We want the share of Ni replaced by Co at which Fe2Ni3Ru (P4/mmm) has a net spin moment per atom of 1.658 μB, give or take 0.020 μB. The runs below use r2SCAN in VASP 6.6.1. The crystal structures were relaxed beforehand with PBEsol, not with the method used for these values. You can't pick an arbitrary value here. Runs are possible only at 0, 16.7, 66.7, 83.3 and 100 %.

The run at 66.7 % is the starting point, and it yields 1.602 μB. Too low, but a single run doesn't show the trend. A second run at 100 % gives 2.110 μB. The results at 66.7 % and 100 % fall on either side of the target. A run at 83.3 %, between the two, gives 1.703 μB. So the search finishes without a setting that works. The target 1.658 μB lies between the values for the adjacent settings 66.7 % and 83.3 %, and neither is within tolerance. 83.3 % is the nearer of the two at 1.703 μB. Drawing a straight line between them gives an estimate of about 76 %.